# Setting the biaxial strain in the (001) plane to match a wanted minimum direct gap for Al2SnO5 (P-1)

At what biaxial strain in the (001) plane does Al2SnO5 (P-1) reach a minimum direct gap of 2.38 eV, to within 0.01 eV? To find out, we run PBE calculations in VASP 6.6.1 at several settings. The settings available for a run are -1.6, -0.8, 0, +0.8 and +1.6 %, and nothing in between.

Our first setting is 0 %, which gives 2.29 eV.

This is too low. To find out which way the value moves, we make a second run at −0.8 % and get 2.34 eV.

Going by a straight line through the two latest results, the target should be at roughly −1.44 %. So we take −1.6 %, the nearest available, and obtain 2.38 eV.

This meets the target within the tolerance. The search took three runs in total.